Our task is to find, among 11 crystals of four elements, a crystal whose minimum direct gap is 2.763 eV, within 0.100 eV. We use rSCAN in VASP and calculate one candidate after another. A different method, PBEsol, was used earlier to relax the crystal structures.

The mean atomic mass is already known for every candidate. Here it is:

```
candidate           mean atomic mass (u)
CaPbSb4O12 (P-31m)                 51.46
MgPbSeS (R3m)                      85.63
ScAl2InO6 (R3)                     30.97
TiSnS2O2 (Cmmm)                    43.78
Ba2ZrTiO6 (Amm2)                   50.97
Cs2SnPbI6 (P4/mmm)                135.31
ZnBe3SO3 (Pm)                      21.56
ZrTiSn2O6 (R3m)                    47.25
AlIn3As2P2 (Cm)                    72.90
Sr2HfPbO6 (P4/mmm)                 65.69
CsSnIBr2 (Amm2)                   107.67
```

We can use a trend seen in earlier results for crystals of four elements. Those with a higher mean atomic mass mostly have a smaller minimum direct gap, which tells us where to look.

The first candidate is Cs2SnPbI6, which gives 0.811 eV.

We are below the target, which points to a lower mean atomic mass. The next candidate is MgPbSeS, with a mean atomic mass of 85.63 u, and it gives 1.595 eV.

The value is below the target. We move to a lower mean atomic mass and pick CaPbSb4O12, with 51.46 u, which gives 3.345 eV.

If we draw a straight line through the last two results, the target falls at a mean atomic mass of about 62.82 u. The closest remaining candidate is Sr2HfPbO6 (65.69 u), which gives 1.736 eV.

This search ends without finding the crystal we wanted. According to the results so far and the rule we used to choose candidates, its mean atomic mass should lie between 51.46 u and 65.69 u. None of the untried candidates has a mean atomic mass in that range. Over all four runs, the closest result was the one for CaPbSb4O12, at 3.345 eV.